A target bulk modulus among crystals that contain oxygen

There are 10 candidates, all crystals that contain oxygen. The goal is a bulk modulus of 126 GPa, with a tolerance of 4 GPa. Calculations use PET-MAD-S 1.6 in UPET 0.3.1, one crystal at a time. Earlier calculations supply the volume per atom for each candidate. The table below gives them.

```
candidate  structure  volume per atom (Å³)
NbInS2O2        Cmmm                16.527
Li2VSbO6         R-3                 9.693
AlCuO2      P6_3/mmc                 9.925
SnSiO4          Cmmm                 9.875
BaSrHf2O6     P4/mmm                14.246
HfO2          rutile                12.526
K2TaBiO6      P4/mmm                13.654
Sr4AlSbO8       C2/m                13.646
ZrO2        P4_2/mnm                12.861
Sr2WMoO8         I-4                14.617
```

Earlier results for crystals that contain oxygen show a trend. Those with a larger volume per atom mostly have a lower bulk modulus. This guides the choice.

First up: HfO2, with a calculated bulk modulus of 223 GPa.

The value lies above the target. A candidate with a larger volume per atom is needed. NbInS2O2, at 16.527 Å³, gives 125 GPa.

This crystal meets the target of 126 GPa. The search stops.